For BaSr2P2O8 (R-3m), the biaxial strain in the (0001) plane giving a volume per atom of 14.773 Å³, within 0.040 Å³, is located through PBE calculations in VASP 6.6.1. Permitted settings for the runs are 0, +1.5, +3 and +4.5 %. Intermediate values are not available.

At +3 %, the result is 14.459 Å³. The current value is too low, and stretching a crystal usually gives it more volume. The search therefore moves to +4.5 %. The result there is 14.769 Å³. The result lies within the tolerance, and no further runs are needed.